This search looked among 11 crystals of four elements for one with a refractive index of 1.6, within 0.1. Candidates were calculated one after another using PBE in VASP.

The table below lists the band gap of the candidates, taken from earlier calculations.

```
candidate         band gap (eV)
Ti2SnPbO6 (P4mm)            1.1
LiSn2SbO6 (R3)              1.4
NaLi2N3O6 (Imm2)            2.2
LuAl2BiO6 (R3)              3.0
NaLiCO3 (C2/m)              4.2
Sc2AlInN4 (C2/m)            1.6
BaSrHf2O6 (Cmmm)            3.6
Ca2WSeO8 (I-4)              3.8
ZrSnPb2O6 (Cm)              2.3
LaTiTaO6 (P312)             3.4
KLaSn2O6 (Pmm2)             1.1
```

For crystals of four elements, earlier results indicated that the refractive index is mostly lower where the band gap is larger. This was used to pick candidates.

The first calculation, for BaSrHf2O6, gave a refractive index of 2.1.

The result was above the target, and the next candidate was chosen with a larger band gap. This was NaLiCO3 (4.2 eV), which gave 1.5.

This was the crystal that had been looked for, and the search ended after two runs.